This entry searches 10 crystals that contain gallium for a band gap of 1.387 eV, allowing a deviation of 0.200 eV. Each candidate is calculated separately with r2SCAN0 in VASP 6.6.1. All structures used here were first relaxed with PBE. The following table gives the mean atomic mass of every candidate, which is available beforehand:

```json
[
  {"candidate": "Sc2GaInN4 (Cmmm)", "mean atomic mass (u)": 41.3},
  {"candidate": "AlGaIn2Sb4 (Pmm2)", "mean atomic mass (u)": 101.7},
  {"candidate": "GaAlSb2 (P3m1)", "mean atomic mass (u)": 85.1},
  {"candidate": "GaIn2Sb3 (I-4m2)", "mean atomic mass (u)": 110.8},
  {"candidate": "GaInSb2 (F-43m)", "mean atomic mass (u)": 107.0},
  {"candidate": "GaInAs2 (P3m1)", "mean atomic mass (u)": 83.6},
  {"candidate": "AlGaBiP (Pmm2)", "mean atomic mass (u)": 84.2},
  {"candidate": "GaAlN2 (P3m1)", "mean atomic mass (u)": 31.2},
  {"candidate": "MgScGaO4 (R3m)", "mean atomic mass (u)": 29.0},
  {"candidate": "ScGaN2 (R-3m)", "mean atomic mass (u)": 35.7}
]
```

The choice follows a trend seen in earlier results for crystals that contain gallium, in which a higher mean atomic mass mostly goes with a smaller band gap.

For GaInSb2, the first candidate, the calculation yields 0.482 eV.

Being too low, this result points to a crystal with a lower mean atomic mass. The choice falls on GaAlSb2 (85.1 u), which yields 1.727 eV.

The value lies above the target. The search therefore turns to AlGaIn2Sb4, whose mean atomic mass of 101.7 u is higher, and obtains 1.408 eV.

This crystal therefore meets the requirement, and the search ends.